### Finding the strain along [010] under uniaxial stress that gives MgCuAg (Imma) its wanted volume per atom

This search asks at which strain along [010] under uniaxial stress MgCuAg (Imma) reaches a volume per atom of 16.311 Å³, within 0.009 Å³. GPAW with PBEsol supplies the values. The available runs use -2, -1, 0, +1 and +2 %, and nothing lies in between.

The search begins at +2 %, which gives 16.402 Å³. At this point the value is too high. The next run uses 0 %, because stretching a crystal usually gives it more volume, and it gives 16.316 Å³. This lies within the tolerance, so the search stops after two runs.